We looked for the biaxial strain in the (0001) plane that brings the density of Pd6Si2Ge (P-6) to 9.65 g/cm³, with a tolerance of 0.01 g/cm³, using PBE in VASP 6.6.1. Only the settings -3, -1.5, 0, +1.5 and +3 % were possible for the runs.

The run at 0 % comes out at 9.58 g/cm³.

So far the value is too low. We know that stretching a crystal usually lowers its density, so the next step was −3 %, which gave 9.71 g/cm³.

A linear estimate based on the last two runs gives about −1.6 %. We ran −1.5 %, as close to that as possible, and obtained 9.65 g/cm³.

That lies within the tolerance of the target, so no more runs are needed.